**Crystals of four elements: locating a crystal with a chosen band gap**

Target: a band gap of 4.1 eV, within 0.2 eV. Candidates: 15 crystals of four elements. Method: r2SCAN in the unnamed code, one candidate per run. The mean atomic mass is known for every candidate. It is listed below.

| candidate | mean atomic mass (u) |
|---|---|
| SiGeSnN4 (Pm) | 39 |
| GaIn2SbAs2 (P-3m1) | 95 |
| Ba2GaOsO6 (Fm-3m) | 63 |
| NaTi2BiO6 (R3) | 42 |
| LiZnAuSn (F-43m) | 97 |
| LiTi2BiO6 (R3) | 41 |
| BaHf2PbO6 (I4mm) | 80 |
| GaCuAg5Sn (Amm2) | 99 |
| Ba8Sb4H2O (I4/mmm) | 107 |
| KScZr2O6 (Amm2) | 36 |
| Al2Ga2SbP3 (Amm2) | 51 |
| ZnCu2GeTe4 (I-42m) | 97 |
| TiTaAl5W (P4/mmm) | 68 |
| InGeSbTe4 (I-4m2) | 117 |
| GaCu4AsO8 (I-4m2) | 38 |

Among crystals of four elements, those with a higher mean atomic mass mostly have a smaller band gap, according to earlier results. The search uses this trend. For SiGeSnN4, the first candidate, the band gap is 2.2 eV. Since the value is too low, we try KScZr2O6. Its mean atomic mass of 36 u is lower. The result is 3.9 eV. The tolerance is met. The search is complete after two runs.